# Screening of crystals that contain antimony for a target mean nearest-neighbour distance

It was to be determined which of 12 crystals that contain antimony has a mean nearest-neighbour distance of 2.9145 Å within 0.0200 Å. Candidates were calculated one after the other using UPET 0.3.1 at the PET-OMat-S level. The following table lists the candidates together with their known mean atomic mass.

<table>
<tr><th>candidate</th><th>structure</th><th>mean atomic mass (u)</th></tr>
<tr><td>Al2GaSbP2</td><td>Cm</td><td>51</td></tr>
<tr><td>AgSbSe2</td><td>R-3m</td><td>97</td></tr>
<tr><td>TaAl2SbO8</td><td>Cm</td><td>40</td></tr>
<tr><td>LiMn2NiSb2</td><td>R3m</td><td>70</td></tr>
<tr><td>NaSbN2</td><td>R-3m</td><td>43</td></tr>
<tr><td>Ga2In2Sb3P</td><td>Amm2</td><td>96</td></tr>
<tr><td>GaInB6Sb8</td><td>Amm2</td><td>76</td></tr>
<tr><td>Al5Sb3As2</td><td>R3m</td><td>65</td></tr>
<tr><td>In4GeSb2Se</td><td>I-42m</td><td>107</td></tr>
<tr><td>ZnGaSbS</td><td>R3m</td><td>72</td></tr>
<tr><td>Ga2In2SbAs3</td><td>R3m</td><td>89</td></tr>
<tr><td>La2CoCuSb4</td><td>P-4m2</td><td>111</td></tr>
</table>

Earlier results for crystals that contain antimony show that those with a higher mean atomic mass mostly have a larger mean nearest-neighbour distance. This is used to guide the choice of candidates. The calculations began with Al5Sb3As2, whose mean nearest-neighbour distance came out as 2.5769 Å. A result below the target was obtained, so Ga2In2Sb3P was selected, having a higher mean atomic mass of 96 u. The calculation gave 2.6253 Å. The value falls short of the target. Accordingly, La2CoCuSb4, whose mean atomic mass is higher at 111 u, was calculated next and yielded 2.9152 Å. The target of 2.9145 Å is thus met within the tolerance, and the search is concluded after three runs.